r2SCAN+D4 calculations in VASP 6.6.1, one candidate at a time, are used to find which of 13 crystals of space group R3m reaches a minimum direct gap of 0.75 eV within 0.08 eV. Each candidate's volume per atom, taken from earlier calculations, is listed in the table.

```
candidate,volume per atom (Å³)
Cd2TeSe,31.670
BiSbTe3,34.146
InBiTe3,33.548
BiSbTe2S,30.729
InTe,36.300
Al2Ga3N5,10.924
Sb2Te2Se,30.860
GaTe,30.642
BiSbS3,25.350
B2SbP,14.682
BiSbSe3,28.266
InBiSe3,27.445
Al2AsP,21.433
```

Among crystals of space group R3m, a larger volume per atom has mostly gone with a smaller minimum direct gap in earlier results, and this guides the search.

1. B2SbP is tried first, with a minimum direct gap of 1.74 eV.
2. The value is too high. BiSbS3, with a larger volume per atom (25.350 Å³), gives 0.82 eV.

The search stops here: this is the crystal sought.